**Finding the strain along [11-20] under uniaxial stress for a set mean nearest-neighbour distance in Li2NbSbO6 (R-3)**

At which strain along [11-20] under uniaxial stress does the mean nearest-neighbour distance of Li2NbSbO6 (R-3) come to 1.9969 Å, within 0.0010 Å? Calculations with PET-OMat-S in UPET 0.3.1 answer this. Only the settings -2, -1, 0, +1 and +2 % are available for this search.

Starting at 0 %, the calculation gives 1.9871 Å.

The value so far is too low. Since stretching a crystal usually moves its atoms apart, the search moves to +2 %, which gives 1.9996 Å.

Since the results at 0 % and +2 % bracket the target, the search continues at +1 %, between the two. This gives 1.9940 Å.

The search ends without a match. The results for +1 % and +2 %, two adjacent settings, enclose 1.9969 Å but both miss the tolerance. Of the two, +2 % comes closest with 1.9996 Å. Interpolating linearly between them gives an estimate of about +1.5 %.